Using Quantum ESPRESSO 7.5 at the PBEsol level, we search for the strain along the line at right angles to a shortest lattice vector under uniaxial stress at which the mean nearest-neighbour distance of PtSe2 (single layer) equals 2.4987 Å within 0.0004 Å. The available runs are restricted to settings of -2.4, -1.2, 0, +1.2 and +2.4 %.

We begin at 0 %, which gives 2.4971 Å. The current value is too low. As stretching a crystal usually moves its atoms apart, the appropriate next setting is +1.2 %, for which the calculation returned 2.4978 Å.

A linear estimate from the last two runs gives about +2.7 %. The nearest setting that can be used is +2.4 %, yielding 2.4988 Å. This falls within the tolerance, and the search is accordingly concluded.